# Progress on finding a wanted volume per atom among crystals that contain tantalum

Among 11 crystals that contain tantalum, we look for a volume per atom of 18.6 Å³ within 0.3 Å³, running PBE+D3(BJ) calculations in VASP for one candidate at a time.

Each candidate comes with a known mean atomic mass, listed below.

| candidate | mean atomic mass (u) |
|---|---|
| Ta2ReMoTe4S4 (Pm) | 107 |
| TaPtS4 (C2/m) | 84 |
| TaReW2Se8 (Pmm2) | 114 |
| TaWMo2Se8 (P3m1) | 99 |
| TaWMo2S8 (P-6m2) | 68 |
| Ta2PBrN2 (Pc) | 83 |
| TaSbC2 (R3m) | 82 |
| Ti3TaTe8 (P-3m1) | 112 |
| ZrHfTaVTe8 (P2/m) | 127 |
| TaMoTeSe3 (P3m1) | 107 |
| TaNbW2TeSe7 (Cm) | 110 |

The choice follows a trend from earlier results for crystals that contain tantalum: where the mean atomic mass is higher, the volume per atom is mostly larger. We start with TaSbC2, which gives 18.1 Å³. Too low. We therefore turn to TaPtS4, whose mean atomic mass is higher at 84 u, and obtain 19.1 Å³. The last value lies above the target, so the next candidate needs a lower mean atomic mass. We choose Ta2PBrN2 (83 u), which gives 18.4 Å³. This crystal is the one the search looks for, so it ends here.